In this part I wanted to find out which of 15 crystals of space group I2_12_12_1 has a band gap of 3.653 eV, within 0.100 eV. I calculated the band gap for one candidate at a time with HSE06 in VASP 6.6.1.

Earlier calculations give the formation energy for every candidate. I list them below.

| candidate | formation energy (eV/atom) |
|---|---|
| Ga3CuAsPTe2 | -0.43 |
| MgSnBiP | -0.17 |
| LiGaSeS | -1.09 |
| ZnSiSbP | -0.13 |
| MgSnAsP | -0.39 |
| MgZnC2N4 | -0.37 |
| MgGeAsP | -0.37 |
| ZnGeSbP | -0.10 |
| InAgTeSe | -0.48 |
| CuBSeS | -0.34 |
| ZnSiBiSb | 0.07 |
| MgSiSbAs | -0.23 |
| ZnSnAsP | -0.26 |
| ZnSiAsP | -0.33 |
| ZnSiSbAs | -0.13 |

For crystals of space group I2_12_12_1, earlier results suggest that the band gap is mostly smaller when the formation energy is higher. I used this rule to pick candidates.

My first calculation was for ZnSnAsP, with a result of 1.179 eV. Since the result was below the target, I moved to a lower formation energy and tried InAgTeSe (-0.48 eV/atom), which gave 0.977 eV. Against my expectation, InAgTeSe moved the result away from the target. So other things besides the formation energy must play a role, and I carried on. Because the result was too low, I looked for a lower formation energy and chose LiGaSeS at -1.09 eV/atom. I got 3.688 eV. This crystal matches the target of 3.653 eV within the tolerance, which ended my search.